The task is to find, among 10 crystals of space group P4/mmm that contain nitrogen, a crystal whose density of states near the Fermi level is 0.55 states/eV per atom within 0.01 states/eV per atom. Each candidate is calculated in turn with optB88-vdW, using SIESTA.

The mean nearest-neighbour distance of every candidate is already known from earlier calculations. The table lists these values.

| candidate | mean nearest-neighbour distance (Å) |
|---|---|
| Zr2SN | 2.4763 |
| Zr2SeN | 2.5642 |
| Zr2TeN | 2.7017 |
| Li2PbAsN | 2.3379 |
| ZrTiN2 | 2.2220 |
| HfGeN2 | 2.2952 |
| ZrHfN2 | 2.2887 |
| HfTiCN | 2.2252 |
| TiMoCN | 2.1540 |
| ZrTiCN | 2.2421 |

Earlier results for crystals of space group P4/mmm that contain nitrogen show that those with a larger mean nearest-neighbour distance mostly have a higher density of states near the Fermi level. This guides the choice of the next candidate.

1. First comes ZrHfN2, whose density of states near the Fermi level is 0.32 states/eV per atom.
2. The result is too low. With a larger mean nearest-neighbour distance of 2.4763 Å, Zr2SN is next and gives 0.55 states/eV per atom.

The match is within the tolerance, so the search over crystals is complete.